To find where the film height of Ga4TeSeS2 (single layer) equals 4.799 Å within 0.007 Å, we vary the biaxial strain in its plane and calculate each setting with r2SCAN+D3(BJ) in VASP 6.6.1. We compute this quantity only at 0, +1, +2 and +4 %.

Starting at 0 %, we obtain a value of 4.853 Å.

The search starts at one end of the range, where the value turns out too high. The remaining settings all lie on one side, and the run with +1 % returns 4.813 Å.

This moves toward the target without reaching it. A further step to +4 % gives 4.704 Å.

The runs at +1 % and +4 % enclose the target. A run at +2 %, in between, gives 4.776 Å.

The neighbouring settings +1 % and +2 % bracket the target of 4.799 Å, yet both results lie outside the tolerance. Setting +1 % comes closest at 4.813 Å. Linear interpolation between the two places the target near +1.4 %.